The aim here is to find the pressure at which Nb3Ru4Mo (Pmmm) has a lattice parameter b of 5.842 Å, give or take 0.008 Å. Each run uses r2SCAN in GPAW 26.7.0. Runs can be done only at 0, 5, 10 and 20 GPa, and at no other settings.

The search opens with a run at 0 GPa. The result is 6.008 Å. So far the result is too high, and pressure usually shortens the lattice parameters. That points to 5 GPa, and the run there gives 5.966 Å.

A linear estimate from the last two runs points to about 19.8 GPa. The closest setting we can use is 20 GPa, and it gives 5.839 Å. So the answer is 20 GPa, with a result of 5.839 Å. It took three runs to get there.